To find the pressure at which NbMoN2 (P-6m2) had a change in volume per atom of −1.7 %, within 0.1 %, a series of MACE-MPA-0 calculations was run in MACE. The calculations were restricted to the settings 2.5, 5, 7.5 and 10 GPa, and no other values were accessible.

The search began at 5 GPa, which gave −1.1 %. Too high a value had been obtained, and with only one run the direction was unclear. At 2.5 GPa, the second run gave −0.6 %.

Drawing a straight line through the last two results placed the target near 8.0 GPa. The closest setting available was 7.5 GPa, and it gave −1.7 %. That value was close enough to −1.7 %, and no further runs were made. In total the search took three runs.